Find one of 9 crystals that contain niobium whose formation energy is −0.762 eV/atom, within 0.080 eV/atom. You compute the candidates one after another using PBEsol in Quantum ESPRESSO 7.5.

The table below lists the mean atomic mass of every candidate, which is already known.

| candidate | mean atomic mass (u) |
|---|---|
| SrNbO3 (Imma) | 45.70 |
| NbRu (R-3m) | 96.99 |
| Ti2Nb3CrN6 (P3m1) | 42.54 |
| HfNbMoN3 (Imm2) | 68.23 |
| Zr2HfNb2N5 (I4mm) | 61.68 |
| NbAlPb2O6 (Pmm2) | 63.03 |
| TaNbVCN2 (Pm) | 60.80 |
| Hf2Ta3Nb2C7 (I4mm) | 83.55 |
| Nb2Co5Ir (Amm2) | 84.09 |

Past results for crystals that contain niobium guide the search. In these crystals a higher mean atomic mass mostly means a higher formation energy. The first candidate is Ti2Nb3CrN6, and its formation energy comes out as −1.364 eV/atom. The result lies below the target. You move to a higher mean atomic mass and pick Zr2HfNb2N5 (61.68 u), which yields −1.666 eV/atom. The rule of thumb fails for Zr2HfNb2N5, whose result lies further from the target. Other factors besides the mean atomic mass matter, and the search continues. Since the value falls short of the target, Hf2Ta3Nb2C7 comes next, with a higher mean atomic mass of 83.55 u. It gives −0.773 eV/atom. That matches the target of −0.762 eV/atom, and the search ends after three runs.